The aim of this part of the work was to locate the pressure for which the density of Sn3Bi2 (Pn-3m) equals 6.956 g/cm³ within a tolerance of 0.020 g/cm³. The calculations were carried out with PBEsol in Quantum ESPRESSO. Since runs are possible only at 0, 0.5, 1 and 2 GPa, the answer is restricted to these values.

An initial calculation at 2 GPa yields 7.203 g/cm³.

It is known that pressure raises the density. As the current result was too high, this pointed to 1 GPa as the next setting, and the run there gave 7.045 g/cm³.

A straight line through the last two results reaches the target at about 0.44 GPa. The nearest available setting is 0.5 GPa, which gives 6.962 g/cm³.

The result is thus within the tolerance, and the search concluded after three runs in total.